We look for the biaxial strain in the (001) plane at which Mg2GeS2O2 (Cm) has a band gap of 1.11 eV, within 0.01 eV. All runs use PBEsol in GPAW 26.7.0. Only the settings -1.2, 0, +1.2 and +2.4 % are available for runs.

Run 1 at 0 % gives 1.04 eV.
This falls short of the target. To learn the direction, we run at -1.2 % and get 0.99 eV.
By a straight line through the last two points, the target lies near +1.7 %. At +1.2 %, the closest available, the result is 1.08 eV.
A linear estimate from the last two runs puts the target near +2.0 %. We run at +2.4 %, the closest available setting, and get 1.11 eV.
That lies within tolerance of the target of 1.11 eV. The search ends after four runs.

The table lists every run above in the order it was made.

| strain (%) | band gap (eV) |
|---|---|
| 0 | 1.04 |
| -1.2 | 0.99 |
| 1.2 | 1.08 |
| 2.4 | 1.11 |